The aim is to identify the strain along [0001] under uniaxial stress for which the volume per atom of Si5Ge6Pb (P3m1) equals 23.08 Å³ to within 0.02 Å³. This is addressed by calculations with VASP at the AM05 level. Runs can be carried out at -2, -1, 0, +1 and +2 % and at no other settings.

A first run at 0 % gives 22.98 Å³.
The last value was found to be too low. This points to the side of +1 %, because stretching a crystal usually gives it more volume, and a value of 23.09 Å³ was obtained with that setting.
This is within the tolerance of the target, 23.08 Å³, and the search was ended after two runs.